## Band gap of W2MoS6 (single layer) as a function of strain along the line at right angles to a shortest lattice vector under uniaxial stress

Which strain along the line at right angles to a shortest lattice vector under uniaxial stress gives W2MoS6 (single layer) a band gap of 1.50 eV, within 0.01 eV? This is found by calculation, with PBE in CP2K. No setting other than 0, +0.8, +1.6 and +2.4 % can be run.

The first run, at 0 %, gives 1.72 eV.

+1.6 % comes next and gives 1.57 eV. The opening run, made at the end of the range, came out too high, which left only one direction to search.

A straight line through the last two runs reaches the target at about +2.35 %. The nearest available setting, +2.4 %, gives 1.50 eV.

This is close enough, and the search ends.